For ZnCdO2 (P3m1), the aim is to locate the share of Cd replaced by Mg at which the lattice parameter c equals 5.16 Å within 0.03 Å. The runs below were done with AM05 in VASP 6.6.1. For this question the available runs cover 0, 33.3, 66.7 and 100 % only.

The first run, at 0 %, gives 5.64 Å. Too high at the extreme setting, so the next run moves inward. At 33.3 % the result is 5.43 Å. By a linear estimate from the last two runs, the target should lie near 76 %. Using the closest available setting, 66.7 %, gives 5.26 Å. A straight line through the last two runs reaches the target at about 86 %. The nearest available setting is 100 %, which gives 5.14 Å. The result lies within the allowed deviation from the target, so the search ends after four runs.